At which share of Si replaced by Ge does the volume per atom of MoSi2 (P6_222) come to 13.5 Å³? We accept results within 0.1 Å³. The calculations use vdW-DF3-opt1 in Quantum ESPRESSO. The runs are limited to 0, 33.3, 50, 83.3 and 100 %.

At 33.3 %, the first run gives 14.0 Å³. The value is too high. With only one run, we do not know which direction helps. We try 50 % next and get 14.2 Å³. The direction of the last step was wrong. A run at 0 %, on the other side, gives 13.5 Å³. This is within the tolerance of the target, so the search ends.